To find the strain along [100] under uniaxial stress at which Mg2ZnCdO4 (Pm) has a volume per atom of 12.906 Å³ (within 0.005 Å³), I ran a series of PBEsol calculations with VASP. Runs are only possible at -0.8, 0, +0.8 and +1.6 %, so the answer has to come from one of those settings.

A first calculation at 0 % comes out at 12.875 Å³. The value so far is too low, and since stretching a crystal usually gives it more volume, the next setting to try is +0.8 %, which gives 12.907 Å³. The result is within the tolerance, which ends the search after two runs. Between the runs, an interpolation puts the exact value of 12.906 Å³ at roughly +0.775 %.